## Screening crystals of two elements for a specified bulk modulus

Among 9 crystals of two elements, we seek a bulk modulus of 67.86 GPa, within 6.00 GPa. Each trial is one r2SCAN calculation in VASP 6.6.1.

Below, volume per atom for each candidate, taken from earlier calculations.

| candidate | structure | volume per atom (Å³) |
|---|---|---|
| VS | I4_1md | 13.16 |
| HfSi2 | Cmcm | 16.18 |
| InAs | zinc blende | 28.51 |
| V2Sn | I4/mmm | 15.71 |
| PbO | P4_2/mmc | 19.72 |
| RbBi2 | cubic Laves | 37.39 |
| TaMo | Cmmm | 16.75 |
| Al2O3 | C2/m | 9.35 |
| SiSn | P6_3mc | 27.16 |

Guide: in earlier results for crystals of two elements, the bulk modulus is mostly lower where the volume per atom is larger. The search begins with VS, giving 176.98 GPa. This is too high, so a crystal with a larger volume per atom comes next: SiSn, with a volume per atom of 27.16 Å³. It gives 64.24 GPa. The search ends here: this crystal is the one sought, after two runs.